## Finding the pressure that gives Sr2HfTiO6 (P4/mmm) a chosen lattice parameter a

The question here is at which pressure the lattice parameter a of Sr2HfTiO6 (P4/mmm) reaches 5.666 Å, to within 0.006 Å. We answer it with MACE-MPA-0 calculations in MACE 0.3.16. The available settings are 0, 3, 6, 9 and 12 GPa. Any answer therefore has to be one of these values.

Our first calculation is at 0 GPa. The result is 5.701 Å. The result so far is too high. Since pressure usually shortens the lattice parameters, the next setting should lie on the side that corrects this, so we ran 3 GPa, which gave 5.668 Å. That is close enough to the target of 5.666 Å, and no further runs were needed. In total the search took two runs.